### Search among crystals that contain cadmium for a set elastic constant C12

Target: an elastic constant C12 of 36 GPa, within 2 GPa, for one of 11 crystals that contain cadmium. Calculations are done one at a time with AM05 in SIESTA. From previous calculations, the mean nearest-neighbour distance of each candidate is listed below.

```
candidate  structure  mean nearest-neighbour distance (Å)
NaCd       CsCl type                               3.1884
Ga2CdS4          I-4                               2.3407
MgCdO2          P3m1                               2.0453
Cd2TeSe         P3m1                               2.6808
ZnCd3Se4       P-43m                               2.5250
LiCd           Fd-3m                               2.8629
CdCuS2          P3m1                               2.3336
CdTe        wurtzite                               2.8365
SrCd       CsCl type                               3.4451
Ga2CdO4          I-4                               1.9114
CdS         wurtzite                               2.5422
```

Choice of candidate uses a trend from earlier results: among crystals that contain cadmium, those with a larger mean nearest-neighbour distance mostly have a lower elastic constant C12. For SrCd, taken first, the elastic constant C12 is 23 GPa. To bring the value up, NaCd is chosen (mean nearest-neighbour distance 3.1884 Å, smaller). Result: 23 GPa. The result lies below the target. The next candidate therefore has a smaller mean nearest-neighbour distance: LiCd, at 2.8629 Å, which gives 37 GPa. This crystal fits the target, and the search ends after three runs.